Worked example: the thickness of a film with (001) faces at which RbCl (rock salt) reaches a given band gap

Worked exercise: using LDA in GPAW 26.7.0, determine the thickness of a film with (001) faces for which the band gap of RbCl (rock salt) equals 4.66 eV to within 0.01 eV. All geometries were taken from earlier relaxations with PBEsol. Runs are available at 6.5, 9.8, 13.1 and 16.4 Å only, so the answer must be sought among these settings.

Starting at 13.1 Å, the result is 4.59 eV. We are below the target, but with only one point we cannot say which way to move. A run at 6.5 Å gives 4.66 eV. This meets the target of 4.66 eV within the tolerance, and the search ends after two runs.